For Si7Sn3 (R3m) I wanted the biaxial strain in the (0001) plane at which the minimum direct gap reaches 0.86 eV, within 0.01 eV. I searched for it with HSEsol calculations in VASP 6.6.1. All structures come from an earlier relaxation with r2SCAN, and I used them as they were. The available settings are -2.4, -1.6, -0.8 and 0 %. No runs are possible between or beyond these values.

I started at 0 %, which gave 0.68 eV.

Starting from the extreme setting gave a result below the target, so there was only one direction left to go. I moved to -1.6 %, and the result was 0.86 eV.

Since this lies within the tolerance, no further runs were needed. The search took two runs in total.